I am searching for the biaxial strain in the (11-20) plane that brings the minimum direct gap of Al2GaInS6 (R3) to 2.110 eV, within 0.030 eV. Each run is a revPBE calculation in SIESTA 5.4.2. All geometries come from an earlier relaxation with LDA. For this, I am restricted to runs at 0, +1.2, +2.4 and +3.6 %.

At +1.2 % the result is 1.918 eV. That is too low, and one run does not tell me which way to go, so I made a second run at +2.4 %. It gives 1.715 eV. The last two runs, joined by a straight line, point to about +0.1 %. The closest I can take is 0 %, which gives 2.115 eV. That matches 2.110 eV within tolerance. Done.

The table below collects the runs from this entry in the order I ran them.

| strain (%) | minimum direct gap (eV) |
|---|---|
| 1.2 | 1.918 |
| 2.4 | 1.715 |
| 0 | 2.115 |